### Screening point defects in crystals that contain gallium for a given change in volume per atom

We search 8 point defects in crystals that contain gallium for a change in volume per atom of −0.5 %, within 0.1 %. Each candidate is calculated in turn with PBE+D3(BJ) in CP2K 2026.2.

Earlier calculations give the distance to the site's neighbours of each candidate. The table lists these values.

```
candidate  crystal structure                                             defect  mean distance to neighbours (Å)
GaInSe2                  R3m     25% Pb, +2% biaxial strain in the (0001) plane                            2.848
AlGa5As5P               P3m1                                             20% Te                            2.709
GaInSb2                 P3m1                                           5.56% Se                            2.708
AlGaInSb3               Imm2                                           6.67% Ge                            2.555
GaP                    I-4m2  12.5% Zn, +1.5% biaxial strain in the (001) plane                            2.348
AlGaInP3                P3m1                         Cd-doped, cell of 36 atoms                            2.555
GaAlAs2                P-4m2                         In-doped, cell of 32 atoms                            2.617
Ga4SbAs3               P-43m                                            8.33% S                            2.495
```

In earlier results for point defects in crystals that contain gallium, the distance to the site's neighbours and the change in volume per atom mostly rise together. A larger distance to the site's neighbours thus points to a larger change in volume per atom. This guides the choice. Cd-doped AlGaInP3 is calculated first. It gives 0.9 %. The value exceeds the target. A smaller distance to the site's neighbours is called for. Ga4SbAs3 with 8.33% S has 2.495 Å and gives 0.4 %. The last two results define a straight line. It meets the target at a distance to the site's neighbours of about 2.387 Å. GaP with 12.5% Zn, at 2.348 Å, is nearest among those left. It yields −0.5 %. The crystal matches the target within the tolerance. The search ends.